## Crystals of three elements screened for elastic constant C44

Among 10 crystals of three elements, one with an elastic constant C44 of 64 GPa (tolerance 4 GPa) is sought. Each candidate is calculated in turn at the PET-OMAD-S level in UPET 0.3.1. Values of volume per atom for each candidate, from earlier calculations, are listed below.

| candidate | structure | volume per atom (Å³) |
|---|---|---|
| K2IBr | P4/mmm | 39.3 |
| SrSi2Sn2 | P-3m1 | 25.6 |
| NbFeBi | half-Heusler | 18.1 |
| ZrSiO4 | I4_1/amd | 10.9 |
| ScInN2 | P-3m1 | 11.8 |
| NaHF2 | I4/mcm | 9.9 |
| ScAlAg2 | Heusler | 17.2 |
| LuPd2Sn | Heusler | 18.1 |
| NaMgAs | P4/nmm | 22.8 |
| ScInCu2 | Heusler | 15.7 |

In earlier results for crystals of three elements, volume per atom and elastic constant C44 mostly change in opposite directions. Candidates are chosen accordingly.

1. ScInN2 is calculated first and gives 103 GPa.
2. Too high. Moving to a larger volume per atom, the next run is NaMgAs (volume per atom 22.8 Å³), with a result of 14 GPa.
3. Fitting a straight line to the last two points, the target corresponds to a volume per atom near 16.6 Å³. ScAlAg2, at 17.2 Å³, is the nearest candidate left and yields 52 GPa.
4. The linear estimate is a volume per atom of about 15.4 Å³. Among the candidates not yet calculated, ScInCu2 is closest with 15.7 Å³. It gives 73 GPa.

The search terminates here, after four runs, with no crystal found. The current results, read against the search rule, indicate a volume per atom between 15.7 Å³ and 17.2 Å³ for the wanted crystal. No remaining candidate has a volume per atom within these limits. The closest computed value was 73 GPa, for ScInCu2.